# Crystals of three elements: selection by mean nearest-neighbour distance

This section searches 12 crystals of three elements for one with a mean nearest-neighbour distance of 1.54 Å to within 0.03 Å, calculating the mean nearest-neighbour distance of each candidate in turn with PW91 in SIESTA. The following table gives the mean atomic mass, known beforehand, for every candidate.

```
candidate                  mean atomic mass (u)
MgZnO2 (P-4m2)                             30.4
GeCO4 (Cc)                                 24.8
CuPd2Sb (P-6m2)                            99.5
Mg2TeS (P-4m2)                             52.1
CsPbF3 (cubic perovskite)                  79.4
Al2CoRu (I4/mmm)                           53.5
ScInO3 (P6_3/mmc)                          41.6
Rb2ZrF6 (P-3m1)                            41.8
Y2Al3Cd3 (P-6m2)                           74.5
Ba2PbO4 (I4/mmm)                           78.0
LaIrSi3 (I4mm)                             83.1
LiZrPt2 (Heusler)                         122.1
```

In earlier results for crystals of three elements, mean atomic mass and mean nearest-neighbour distance mostly rise together, with a higher mean atomic mass corresponding to a larger mean nearest-neighbour distance. Candidates are chosen accordingly.

Mg2TeS is taken first. Result: 2.60 Å. The value is above the target. The next candidate, MgZnO2, has a lower mean atomic mass (30.4 u) and gives 2.00 Å. Too high. Moving to a lower mean atomic mass, GeCO4 (24.8 u) is calculated next and gives 1.54 Å. This is within the tolerance of the target, so this crystal is the one sought.